Task: among 9 crystals of three elements, find one with a minimum direct gap of 4.4 eV, within 0.2 eV. The minimum direct gap is calculated one candidate at a time with LDA in VASP. Candidates and their volume per atom, from earlier calculations:

```
candidate	structure	volume per atom (Å³)
Li3BrO	Pm-3m	11.70
In5AsP4	R3m	25.32
MgHgSe2	R3m	26.75
BaCaH4	P-6m2	13.50
MgCdTe2	P-4m2	32.79
ScAl5N6	R3	10.77
ScAlO3	R32	9.82
Si3Ge3N8	C2	10.25
SrMg2N2	P-3m1	13.82
```

Earlier results for crystals of three elements show that a larger volume per atom mostly goes with a smaller minimum direct gap. This guides the choice.

A first run on MgHgSe2 returns a minimum direct gap of 0.2 eV. The last result is below the target, so the search moves to a smaller volume per atom. ScAlO3, with 9.82 Å³, gives 4.5 eV. The search ends here, after two runs. This crystal is the one sought.